We run the unnamed code with LDA on SiGe3 (C2/m) and change the strain along [001] under uniaxial stress until the maximum zone-centre phonon frequency without LO shift lands on 465 cm⁻¹, within 1 cm⁻¹. Here the calculations cover 0, +1, +2 and +3 % and no other settings.

Running first at +2 %, we get 461 cm⁻¹. That is too low, and one run doesn't tell us which way to go, so we try 0 % next, which gives 469 cm⁻¹.

We take a linear estimate through the last two runs: about +1.0 %. The nearest available setting, +1 %, gives 466 cm⁻¹. We now hit 465 cm⁻¹ within the tolerance, which finishes the search after three runs.